The question is which of 10 crystals with the rock-salt structure has a lattice parameter a of 6.604 Å, within 0.060 Å. The lattice parameter a is calculated for one candidate at a time with rev-vdW-DF2 in VASP 6.6.1.

The candidates are listed below together with their mean atomic mass, which is known in advance.

| candidate | mean atomic mass (u) |
|---|---|
| TaC | 96 |
| BN | 12 |
| MgO | 20 |
| SrO | 52 |
| BaSe | 108 |
| BaO | 77 |
| NbN | 53 |
| AsS | 53 |
| GeC | 42 |
| NiO | 37 |

Among crystals with the rock-salt structure, earlier results indicate that a higher mean atomic mass mostly goes with a larger lattice parameter a. The search uses this as a guide.

The first candidate is BN, with a calculated lattice parameter a of 3.501 Å. The result lies below the target. Moving to a higher mean atomic mass, the next candidate is TaC (96 u), which gives 4.466 Å. Since the value falls short of the target, the next candidate should have a higher mean atomic mass. The calculation for BaSe, whose mean atomic mass is 108 u, gives 6.599 Å. The result matches the target of 6.604 Å within the tolerance, so this crystal is the one sought, found after three runs.